**Screening sheets that contain boron for a target ionisation energy**

Which of 10 sheets that contain boron has an ionisation energy of 4.66 eV, within 0.03 eV? The candidates are calculated one by one with r2SCAN in VASP.

The band gap of each candidate is known from earlier calculations and is listed below.

```
candidate  band gap (eV)
AlBN2              3.896
AlB3N4             4.638
BSb                0.452
AlB2N3             4.361
B2AsN              1.548
AlBSb2             0.909
BP                 1.098
Al3BN4             3.524
AlBAs2             1.817
AlBP2              1.915
```

The choice is guided by earlier results for sheets that contain boron, in which those with a larger band gap mostly also have a higher ionisation energy.

Starting with AlB2N3, the calculation gives an ionisation energy of 5.65 eV.

This is too high, so a crystal with a smaller band gap is taken next: BSb, whose band gap is 0.452 eV. It gives 4.66 eV.

This identifies the crystal sought, after two runs.